Search among crystals of the CsCl type by bulk modulus

This section searches 12 crystals of the CsCl type for one with a bulk modulus of 59.75 GPa, within 5.00 GPa, calculating one candidate at a time with PET-MAD-S 1.6 in UPET.

Earlier calculations give the following values of mean nearest-neighbour distance for the candidates.

\begin{tabular}{lr}
\hline
candidate & mean nearest-neighbour distance (Å) \\
\hline
InI & 3.6597 \\
AlPd & 2.6426 \\
ThBi & 3.4147 \\
GaRu & 2.5965 \\
YZn & 3.0902 \\
LuAu & 3.0253 \\
ZnCu & 2.5267 \\
YHg & 3.2180 \\
LaMg & 3.4487 \\
LuMg & 3.2113 \\
LiAg & 2.7268 \\
NbMo & 2.7975 \\
\hline
\end{tabular}

Among crystals of the CsCl type, a larger mean nearest-neighbour distance has mostly gone with a lower bulk modulus in earlier results, and the search uses this as a guide.

The first candidate is LuMg, with a bulk modulus of 44.76 GPa.

With the value below the target, YZn is tried next for its smaller mean nearest-neighbour distance of 3.0902 Å. The result is 63.69 GPa.

That is close enough to 59.75 GPa, so the search stops after two runs.